# Target volume per atom for Co3PdPt2 (P4/mmm): search over strain along [110] under uniaxial stress

Using SevenNet with SevenNet-l3i5, we vary the strain along [110] under uniaxial stress for Co3PdPt2 (P4/mmm) until its volume per atom comes to 13.499 Å³, within 0.005 Å³. Only the settings -1.6, -0.8, 0, +0.8 and +1.6 % can be computed, and the search is restricted to them.

A first run at 0 % yields 13.544 Å³. Setting -1.6 % is tried next and gives 13.500 Å³. The choice follows from the last result being too high, since stretching a crystal usually gives it more volume. The result is close enough to 13.499 Å³, and no further runs are needed.